# Screening crystals of two elements for a target density of states near the Fermi level

The target is a density of states near the Fermi level of 0.16 states/eV per atom within 0.03 states/eV per atom. Candidates are 14 crystals of two elements, calculated successively with vdW-DF-cx in Quantum ESPRESSO 7.5. Before these calculations, each structure was relaxed with r2SCAN. Each candidate's mean atomic mass is available beforehand:

\begin{tabular}{lr}
\hline
candidate & mean atomic mass (u) \\
\hline
YS (zinc blende) & 60 \\
Ge3C (P2\_1/m) & 57 \\
TiRu (CsCl type) & 74 \\
RuMo3 (P2\_1/m) & 97 \\
W3Mo2 (C2/m) & 149 \\
ScTa5 (P-62m) & 158 \\
YS (rock salt) & 60 \\
NbPt (R-3m) & 144 \\
NiCu3 (Cmmm) & 62 \\
ScHf5 (P-62m) & 156 \\
CdTe (rock salt) & 120 \\
Si3C (P2\_1/m) & 24 \\
LiHg3 (P6\_3/mmc) & 152 \\
HgTe (rock salt) & 164 \\
\hline
\end{tabular}

Earlier results show that crystals of two elements with a higher mean atomic mass mostly have a higher density of states near the Fermi level. The selection follows this trend.

We start with YS (zinc blende), whose density of states near the Fermi level comes out as 0.54 states/eV per atom. The result exceeds the target. Next is Si3C, with a lower mean atomic mass of 24 u, which yields 0.15 states/eV per atom. This is the crystal sought, found after two runs.